The task is to find, among 13 crystals of three elements, a crystal whose density is 6.5 g/cm³ within 0.3 g/cm³. Each candidate is calculated in turn with PBE, using GPAW. Known values of the mean atomic mass for the candidates are listed here.

| candidate | structure | mean atomic mass (u) |
|---|---|---|
| NiPtRu2 | Cmmm | 113.98 |
| Hg2AsCl | R3m | 127.89 |
| MoTe2O9 | Cmmm | 41.26 |
| HgPbTe2 | P3m1 | 165.75 |
| Ta3NbBi4 | C2 | 183.96 |
| Sn2SbCl | R-3m | 98.66 |
| LiCuAg | Imma | 59.45 |
| Ge3Sn7C2 | P3m1 | 89.41 |
| ZrHfSe4 | Pc | 97.60 |
| Ge3SnS4 | Cmmm | 58.10 |
| Si3Ge3Sn2 | Pm | 67.45 |
| CoNi2Pd | I4/mmm | 70.68 |
| Cu4Br3Cl | Pm-3m | 66.17 |

The choice of candidate rests on a trend from earlier results for crystals of three elements. Those with a higher mean atomic mass mostly show a higher density.

First comes Ge3SnS4, whose density is 4.6 g/cm³. The value falls short of the target. A crystal with a higher mean atomic mass is next, Ge3Sn7C2 with 89.41 u, and it gives 5.2 g/cm³. Joining the last two results by a straight line gives a mean atomic mass of about 157.25 u. Among those left, HgPbTe2, at 165.75 u, is nearest. Its result is 6.5 g/cm³. The search ends with HgPbTe2, whose value of 6.5 g/cm³ meets the target of 6.5 g/cm³.